# Screening crystals that contain nitrogen for a desired minimum direct gap

This section searches 15 crystals that contain nitrogen for one whose minimum direct gap equals 1.4 eV, allowing a deviation of 0.1 eV. Each candidate is calculated separately in GPAW with LDA. Structural relaxation had been carried out beforehand with PBE, and the resulting structures were used without further change.

The table below gives the mean atomic mass of the candidates, known before the search begins.

| candidate | structure | mean atomic mass (u) |
|---|---|---|
| Sc2AlGa3N6 | Cm | 34.18 |
| Sc2In3BN6 | Cm | 44.10 |
| HfGaN2F | P-6m2 | 59.05 |
| ScGa2InN4 | P3m1 | 44.41 |
| AlGaIn2N4 | Cm | 47.80 |
| Si3N4 | I-43d | 20.04 |
| YAlB2N4 | Pm | 24.19 |
| Si3N4 | P6_3/m | 20.04 |
| Si3Ge3N8 | Cc | 29.59 |
| Y2AlGaN4 | Pmm2 | 41.32 |
| Sc2AlN3 | P-3m1 | 26.49 |
| Si2PbN4 | I-42d | 45.63 |
| TaNb3N4 | Pmm2 | 64.46 |
| Al3Ga5N8 | Cm | 33.85 |
| Al3GaIn2N6 | Cm | 38.70 |

Earlier results for crystals that contain nitrogen show that those with a higher mean atomic mass mostly have a smaller minimum direct gap. This tendency guides the choice of candidates here.

The first candidate is Sc2In3BN6, with a minimum direct gap of 1.0 eV. Since the result falls short of the target, the next candidate is chosen with a lower mean atomic mass. This is Y2AlGaN4, with a mean atomic mass of 41.32 u, and its calculation yields 1.2 eV. Linear estimation from the two latest results indicates a mean atomic mass of about 38.54 u. Of those remaining, Al3GaIn2N6 (38.70 u) is the nearest, and it gives 1.5 eV. As this value is within the tolerance of the target, the search is concluded, and this crystal is the one sought.